We look for the biaxial strain in the (010) plane at which Bi2Sb2Te3S3 (Cm) has an effective hole mass of 0.17 mₑ. A result within 0.01 mₑ of this counts as a match. All runs use PBE+D3(BJ) in VASP 6.6.1. Only the following settings are open to us for calculations: -2, -1, 0, +1 and +2 %. Any answer must come from one of these.

Our first calculation is at +2 %, and the result is 0.25 mₑ.

With 0 %, the next run gives 0.17 mₑ. We chose this setting because the first run, made at one end of the range, gave a value that was too high, which leaves only the settings on one side.

We have reached 0.17 mₑ within the tolerance, and the search ends here.